# Matching the effective electron mass of TaNbAg2O6 (R3) to a target through the biaxial strain in the (0001) plane

Using VASP and PBEsol, we sought the biaxial strain in the (0001) plane at which the effective electron mass of TaNbAg2O6 (R3) comes to 0.504 mₑ, with a tolerance of 0.010 mₑ. The calculations are limited to -2, -1, 0, +1 and +2 %.

The first run, at 0 %, gives 0.608 mₑ. That is too high, and one run does not show which way to go, so a second run follows at -2 %. It gives 0.501 mₑ. The result is within tolerance, which ends the search after two runs.